Searching among crystals that contain fluorine for a wanted volume per atom

There are 11 crystals that contain fluorine to choose from. The target is a volume per atom of 13.61 Å³, with a tolerance of 0.30 Å³. The candidates are calculated one after another with PBE in VASP 6.6.1. The mean atomic mass does not need to be calculated. The table lists it for every candidate.

```
candidate    structure  mean atomic mass (u)
K2FeAgF6         Fm-3m                    36
Cs2KInF6         Fm-3m                    53
Cs2IF             R-3m                   103
NaScF4            R-3m                    24
BaCuF4          Cmc2_1                    46
NaTiTlF6         F-43m                    43
BaCdF4            R-3m                    54
Na2BrF            Pmmn                    36
VF3               R-3c                    27
Rb3NaMg4F12      Im-3m                    30
SrBIF4           F-43m                    43
```

The choice of candidate follows earlier results. For crystals that contain fluorine, the mean atomic mass and the volume per atom mostly rise together. First, Cs2KInF6 is calculated. The result is 21.04 Å³. Since the value is too high, the search moves to a lower mean atomic mass. The next candidate is K2FeAgF6, with 36 u. It gives 16.52 Å³. A straight line through the last two results puts the target at a mean atomic mass of about 25 u. Of the remaining candidates, NaScF4 comes nearest, with 24 u. It gives 12.67 Å³. Following a linear estimate, the target should lie at a mean atomic mass of about 27 u. No remaining crystal is closer to this than VF3, at 27 u. Its result is 13.53 Å³. This crystal meets the target. No further candidates need to be checked.